Among 13 crystals that contain silicon, I searched for one whose minimum direct gap is 1.710 eV to within 0.300 eV. Each candidate was calculated separately with G0W0@PBEsol in VASP. I took the structures from an earlier relaxation at the PBE level. I list the candidates with their mean atomic mass, which was available before the search.

| candidate | structure | mean atomic mass (u) |
|---|---|---|
| SiO2 | P3_221 | 20.0 |
| SiGe | R-3m | 50.4 |
| Si3Sn | R3m | 50.7 |
| Si6GeSn | R3m | 45.0 |
| InAgSi2O6 | I-42m | 37.5 |
| CsRbSiF6 | F-43m | 40.1 |
| HfSi2GeN4O2 | P1 | 39.5 |
| CdSiO3 | R-3c | 37.7 |
| Si3GeO8 | Cmmm | 23.7 |
| Zr2HfSiO8 | Pmm2 | 43.1 |
| TiSiO4 | F-43m | 23.3 |
| CdSi2PbO7 | C2 | 44.3 |
| Y2Si2O7 | C2/m | 31.5 |

Earlier results for crystals that contain silicon show that those with a higher mean atomic mass mostly have a smaller minimum direct gap. I use this to guide the choice. My first calculation was for Y2Si2O7. It gave 6.899 eV. The result is above the target. Next came Si6GeSn, with a higher mean atomic mass of 45.0 u, which gave 0.515 eV. A straight line through the last two results puts the target at a mean atomic mass of about 42.5 u. Of the remaining candidates, Zr2HfSiO8 comes nearest (43.1 u), and it gave 2.905 eV. From a straight line through the last two results, the target lies at a mean atomic mass of about 44.0 u. The run for CdSi2PbO7, the nearest remaining candidate at 44.3 u, gave 2.527 eV. The search closes without a match. Judging by the guiding rule and what I have computed so far, the mean atomic mass of the wanted crystal should be between 44.3 u and 45.0 u. Among the candidates I have not yet tried, none lies in this window. The nearest value I obtained was CdSi2PbO7's, at 2.527 eV.